## Finding a crystal with a chosen degree of spin polarisation near the Fermi level among crystals of space group R-3c that contain oxygen

Question: which of 8 crystals of space group R-3c that contain oxygen has a degree of spin polarisation near the Fermi level of 54.95 %, within 2.00 %? The degree of spin polarisation near the Fermi level is calculated one candidate at a time with PBE in SIESTA. Before the calculations, each structure was relaxed using PBEsol.

Known mean atomic mass of each candidate:

| candidate | mean atomic mass (u) |
|---|---|
| TiBO3 | 21 |
| LaFeO3 | 49 |
| YFeO3 | 39 |
| MnBO3 | 23 |
| ScTiO3 | 28 |
| Fe2O3 | 32 |
| VBO3 | 22 |
| FeBO3 | 23 |

Earlier results for crystals of space group R-3c that contain oxygen show that those with a higher mean atomic mass mostly have a lower degree of spin polarisation near the Fermi level. This guides the choice of the next candidate.

1. The first candidate is VBO3. Its degree of spin polarisation near the Fermi level comes out as 100.00 %.
2. Too high. YFeO3, whose mean atomic mass is 39 u, is higher in mean atomic mass and gives 65.42 %.
3. The result is too high. Moving to a higher mean atomic mass, LaFeO3 at 49 u gives 54.67 %.

The result is close enough to 54.95 %, and the search ends with this crystal.